### Search over pressure for a chosen lattice parameter a of LiNbO2 (P3m1)

For LiNbO2 (P3m1), the pressure that gives a lattice parameter a of 2.868 Å, within 0.001 Å, is sought with PBE+D3(BJ) calculations in VASP. Runs can be made at 0, 2, 4 and 6 GPa and at no other settings.

Starting at 0 GPa gives 2.887 Å. It is known that pressure usually shortens the lattice parameters. With the current value too high, the next setting is 4 GPa, giving 2.867 Å. The result lies within tolerance, and the search is complete after two runs.